LDA calculations with FLEUR MaX-R8.1 locate the shear strain between [100] and [001] giving Cr2In (I4/mmm) a Fermi velocity of 2.682 ×10⁵ m/s (tolerance 0.007 ×10⁵ m/s). Geometries come from an earlier relaxation with r2SCAN. Calculations are available only at 0, +1.8, +3.6 and +5.4 %.

The first run, at 0 %, gives 2.832 ×10⁵ m/s. The first run, at an extreme setting, gave a value too high, so only settings on one side remain. +1.8 % is next and gives 2.806 ×10⁵ m/s.

The direction is right, the step too small. At +3.6 %, further on, the result is 2.751 ×10⁵ m/s. A linear estimate from the last two runs points to about +5.9 %. We run the nearest setting, +5.4 %, and obtain 2.684 ×10⁵ m/s. With this result within tolerance, the search for 2.682 ×10⁵ m/s ends.